**Solution: choosing the pressure that gives Y2HfTiO7 (Cm) its wanted lattice parameter c**

Problem: at which pressure does the lattice parameter c of Y2HfTiO7 (Cm) reach 5.762 Å, within 0.010 Å? Calculations with MACE-MPA-0 in MACE 0.3.16 answer this. The setting must be one of 0, 2.5, 5 and 10 GPa, as no other runs are possible.

Starting at 2.5 GPa, the result is 5.812 Å. Known from physics: pressure usually shortens the lattice parameters. With the current value too high, the search moves to 5 GPa and obtains 5.760 Å. The search therefore ends here, after two runs, with a result close enough to 5.762 Å.